Looking through crystals of four elements for the right effective electron mass

Here the task was to find, among 14 crystals of four elements, a crystal with an effective electron mass of 0.62 mₑ (tolerance 0.06 mₑ). We worked through them one by one with r2SCAN calculations in VASP 6.6.1. The structures we used had already been relaxed with PBE, a different method from the one used here.

Here is the band gap for each candidate, as known from earlier calculations.

| candidate | structure | band gap (eV) |
|---|---|---|
| Ba2ZrHfO6 | P4/mmm | 3.809 |
| KScSn2O6 | Amm2 | 1.508 |
| Cs2Sn2Br3Cl3 | Pmmm | 0.792 |
| Sc3BiSe2O4 | Amm2 | 1.272 |
| Sc2SnPbO6 | R3 | 2.729 |
| Hf2SiGeO8 | Cm | 4.983 |
| Zr2TiSiO8 | I-4m2 | 3.959 |
| Cd3HgSe2S2 | Pm | 0.717 |
| LuAlSi2O7 | C2/m | 5.266 |
| AlGaBi2O6 | R-3 | 2.985 |
| HfAl2PbO6 | R32 | 2.750 |
| AlIn4As2P3 | R3m | 0.702 |
| BaZrAl2O6 | Imm2 | 3.771 |
| Mg2ZrHfO6 | P4/mmm | 1.397 |

Earlier work on crystals of four elements had shown that a larger band gap mostly meant a larger effective electron mass, so we chose accordingly.

We picked Cd3HgSe2S2 to start with, and it came out at 0.08 mₑ. That was too low, so the next crystal had a larger band gap. It was HfAl2PbO6, with 2.750 eV, and it gave 0.92 mₑ. We drew a straight line through the last two points, which hit the target at a band gap of about 2.024 eV. The closest remaining candidate was KScSn2O6 (1.508 eV), and it came out at 0.24 mₑ. Going by a straight line through the two latest results, we wanted a band gap near 2.202 eV. That pointed to Sc2SnPbO6, with 2.729 eV, which gave 0.81 mₑ. So this is where the search ended. From the results so far and the rule we followed, the crystal we wanted should have had a band gap between 1.508 eV and 2.729 eV, but none of the untried candidates fell in that range. The closest we got was Sc2SnPbO6, at 0.81 mₑ, and that was after four runs.